Which of 9 crystals that contain titanium has a bulk modulus within 3 GPa of 145 GPa? Candidates are calculated one by one with LDA in the unnamed plane-wave code. Earlier calculations give the volume per atom for every candidate, as shown in the following table.

```
candidate  structure  volume per atom (Å³)
Ti3Al          P-6m2                  16.1
TiCo       CsCl type                  12.2
TiAl3         I4/mmm                  15.2
Ti3Al       P6_3/mmc                  15.6
Ti2Ag         I4/mmm                  16.0
TiO2        I4_1/amd                  11.0
TiH2          I4/mmm                   6.8
TiSi2           Cmcm                  13.6
BaTiO3           R3m                  12.3
```

The candidates are crystals that contain titanium. For such crystals that contain titanium, earlier results link a larger volume per atom with a lower bulk modulus in most cases. The choice relies on this link.

TiAl3 is calculated first and gives 117 GPa. Since the value is below the target, a crystal with a smaller volume per atom is chosen next. This is BaTiO3 (12.3 Å³), which gives 147 GPa. This crystal meets the target, which ends the search.